**Matching a required formation energy within a set of crystals that contain yttrium**

This record covers a search among 12 crystals that contain yttrium for a formation energy of -0.448 eV/atom within 0.100 eV/atom. The formation energy of each candidate was calculated individually, using PBE in the unnamed plane-wave code. Previously calculated mean nearest-neighbour distances of the candidates are listed below.

| candidate | structure | mean nearest-neighbour distance (Å) |
|---|---|---|
| YTlO3 | R32 | 2.2452 |
| YSc4AlN6 | C2 | 2.2090 |
| YInN2 | P4/nmm | 2.3069 |
| YSc2Al3N6 | Cm | 2.0269 |
| Y4AlGaN6 | Cm | 2.0729 |
| Y2Al8Co | P4/mmm | 2.7498 |
| Y3Au3Se4S2 | R3 | 2.6434 |
| La2YAlO6 | P4/mmm | 2.1262 |
| YScN2 | C2 | 2.2945 |
| Y2O3 | P2_1/m | 2.2618 |
| Y2SiGeO7 | Cm | 1.7953 |
| YScPb | I4/mmm | 3.1453 |

The choice was guided by earlier results for crystals that contain yttrium, among which a larger mean nearest-neighbour distance mostly went with a higher formation energy. The search started with Y2O3, which gave -3.487 eV/atom. The value was below the target. YScPb followed, with a larger mean nearest-neighbour distance of 3.1453 Å, and yielded -0.489 eV/atom. This crystal fulfilled the target, -0.448 eV/atom, and the search ended after two runs.